### The transverse speed of sound across crystals that contain scandium and the search for a target value

We ask which of 11 crystals that contain scandium has a transverse speed of sound of 5.040 km/s, within 0.100 km/s, and calculate the transverse speed of sound one candidate at a time with PBE in SIESTA. The table lists the mean atomic mass of each candidate, which is already known.

```json
[
  {"candidate": "ScN", "structure": "NiAs type", "mean atomic mass (u)": 29.48},
  {"candidate": "ScGaO3", "structure": "R32", "mean atomic mass (u)": 32.54},
  {"candidate": "ScIr3", "structure": "Cu3Au type", "mean atomic mass (u)": 155.40},
  {"candidate": "Sc2SnPbO6", "structure": "R-3", "mean atomic mass (u)": 51.18},
  {"candidate": "Sc2Te2Se", "structure": "P-6m2", "mean atomic mass (u)": 84.82},
  {"candidate": "ScBi", "structure": "rock salt", "mean atomic mass (u)": 126.97},
  {"candidate": "Sc2AlInO6", "structure": "R3", "mean atomic mass (u)": 32.77},
  {"candidate": "YScN2", "structure": "P3m1", "mean atomic mass (u)": 40.47},
  {"candidate": "Sc3InN4", "structure": "Pm-3m", "mean atomic mass (u)": 38.21},
  {"candidate": "ScCrMo2", "structure": "P2/m", "mean atomic mass (u)": 72.21},
  {"candidate": "ScN", "structure": "P6_3/mmc", "mean atomic mass (u)": 29.48}
]
```

Earlier results for crystals that contain scandium show that those with a higher mean atomic mass mostly have a lower transverse speed of sound. This guides the choice of candidates.

Sc3InN4 comes first and gives 4.915 km/s. The value falls short, so we move to Sc2AlInO6, with a lower mean atomic mass of 32.77 u. It returns 4.017 km/s. Contrary to the rule of thumb, Sc2AlInO6 takes the value further from the target. The mean atomic mass alone does not decide the outcome, and we continue. Since the value lies below the target, we choose a lower mean atomic mass and calculate ScN (NiAs type) (29.48 u), which gives 4.997 km/s. This crystal is the one the search looks for, so it ends here.